## Step by step: choosing the biaxial strain in the (001) plane for a wanted volume per atom in BaSrZr2O6 (P4/mmm)

Our goal was a volume per atom of 14.53 Å³, within 0.04 Å³, for BaSrZr2O6 (P4/mmm). The question was which biaxial strain in the (001) plane gave this, and we found out by calculation with PET-MAD-S 1.6 in UPET 0.3.1. We could only run calculations at 0, +1, +2 and +3 %, so we limited the search to these settings.

Our first run was at +2 %. It gave 14.99 Å³. At this point the value was too high. We knew that stretching a crystal usually gives it more volume, so we chose 0 % as the next setting, on the side that this pointed to. It gave 14.53 Å³. Since this was close enough to the target of 14.53 Å³, no further runs were needed.